Suppose we need the lattice parameter c of CdSnO2 (P4mm) to be 4.223 Å, within 0.010 Å. Calculations with r2SCAN+D3(BJ) in GPAW tell us which pressure achieves this. Calculations are available only at the following settings: 0, 1, 2 and 3 GPa.

At 0 GPa, the first run gives 4.433 Å. The value so far is too high. Since pressure usually shortens the lattice parameters, the next setting to try is 1 GPa, which gives 4.350 Å. The last two runs, joined by a straight line, suggest about 2.5 GPa. We therefore try 3 GPa, the nearest available setting, which gives 4.218 Å. This is close enough to 4.223 Å to end the search, which took three runs in total.